Task: find which of 12 crystals that contain chlorine had a density of 4.09 g/cm³, within 0.10 g/cm³. The density was calculated with PET-MAD-S 1.6+D3(BJ) in UPET, one candidate at a time.

Candidates, with their mean atomic mass already known:

```
candidate   structure  mean atomic mass (u)
AlCuBr2Cl2         Cm                  53.5
MgCl2            R-3m                  31.7
KCl         rock salt                  37.3
SnCl4            P2/c                  52.1
In4N3Cl3           Cm                  60.8
Ti3Br5ClF6         C2                  46.2
ICl3F12            Cm                  28.8
CaClF          P4/nmm                  31.5
SrClF          P4/nmm                  47.4
Mg2BrCl3         P3m1                  39.1
Ag5Cl4F        I4/mmm                  70.0
Li2BrCl          R-3m                  32.3
```

Among crystals that contain chlorine, a higher mean atomic mass had mostly gone with a higher density in earlier results. The search was steered by this.

1. The search began with Li2BrCl. Result: 2.97 g/cm³.
2. Too low, so a crystal with a higher mean atomic mass was taken next: SrClF (mean atomic mass 47.4 u). It gave 4.02 g/cm³.

That matched the target of 4.09 g/cm³ within the tolerance, and the search among crystals stopped here.